To identify which of 15 crystals of space group R3m has a mean nearest-neighbour distance of 2.11 Å, within 0.04 Å, candidates are calculated singly with PBEsol in GPAW 26.7.0. The candidates and their known mean atomic mass are as follows.

| candidate | mean atomic mass (u) |
|---|---|
| KVTe2 | 86 |
| ZrGe2N4 | 42 |
| Ga2Cd4AgIr | 111 |
| AlAgAu5Sn | 155 |
| MgHgSe2 | 96 |
| InAgSe2 | 95 |
| Nb2Cd3SbP3 | 82 |
| Cs2SnI3Cl3 | 97 |
| GaCuPCl | 50 |
| AgTe3 | 123 |
| ZrSiC2 | 36 |
| TiVCN | 31 |
| K2TaNbO6 | 45 |
| V2GeC | 47 |
| MgGeAsP | 51 |

The choice of candidates follows a trend seen in earlier results for crystals of space group R3m, where a higher mean atomic mass mostly goes with a larger mean nearest-neighbour distance.

The search starts with MgHgSe2, which gives 2.60 Å.

With the result too high, the search turns to a lower mean atomic mass. K2TaNbO6, with 45 u, gives 2.09 Å.

This crystal therefore meets the criterion, and the search stops after two runs.